# Finding a crystal with a target change in volume per atom among point defects in crystals that contain tungsten

The question is which of 13 point defects in crystals that contain tungsten has a change in volume per atom of 3.6 %, within 0.2 %. The change in volume per atom was calculated for one candidate at a time, with r2SCAN+D3(BJ) in VASP. For each candidate, the distance to the site's neighbours from earlier calculations is as follows.

```
candidate  crystal structure                      defect  mean distance to neighbours (Å)
W4Se3S5                   Cm                    12.5% Sb                            2.614
W4Te2SeS5                 Cm                      25% Ta                            2.479
VWTe2S2                P-6m2  In-doped, cell of 24 atoms                            2.609
W2Se3S                  P3m1   P-doped, cell of 24 atoms                            2.411
NbW2MoS8                  Cm                     12.5% P                            2.405
WMo3Se5S3               P3m1  Sb-doped, cell of 36 atoms                            2.727
VWSe2S2                 P3m1                     12.5% P                            2.323
W3MoSe8                P-6m2  Te-doped, cell of 36 atoms                            2.704
WSeS                    P3m1  Cl-doped, cell of 36 atoms                            2.562
WMoSe2S2                P3m1  Ta-doped, cell of 24 atoms                            2.495
W2Mo2Se7S                 Pm   P-doped, cell of 24 atoms                            2.390
NbW3Se6S2               P3m1  Br-doped, cell of 36 atoms                            2.634
NbW2MoSe8              P-6m2                      25% Bi                            2.894
```

For point defects in crystals that contain tungsten, previous results indicate that the distance to the site's neighbours and the change in volume per atom tend to rise together: where the distance to the site's neighbours is larger, the change in volume per atom is mostly larger as well. This informs the order of candidates.

Starting with Sb-doped WMo3Se5S3, the result is 1.1 %. The value is too low. Moving to a larger distance to the site's neighbours, the next candidate was NbW2MoSe8 with 25% Bi, with 2.894 Å, and it gave 3.5 %. This is the crystal in question, and the search ends after two runs.